At which biaxial strain in the (001) plane does the strain normal to the plane of RhBi2 (P2_1/c) reach 1.423 %, within 0.300 %? PBEsol calculations in VASP 6.6.1 answer this. Calculations are available only at the following settings: -3, -1.5, +1.5 and +3 %.

The run at -3 % comes first and gives 2.987 %. Because a crystal that is stretched in a plane usually gets thinner across it and the value so far is too high, +1.5 % is the setting to try next. It gives -1.293 %. The last two runs, joined by a straight line, meet the target at about -1.4 %. The run at -1.5 %, the nearest available, gives 1.430 %. This is within the tolerance, which ends the search after three runs.

The runs appear in the table below in the order in which they were carried out.

```
strain (%)  normal strain (%)
-3                      2.987
1.5                    -1.293
-1.5                    1.430
```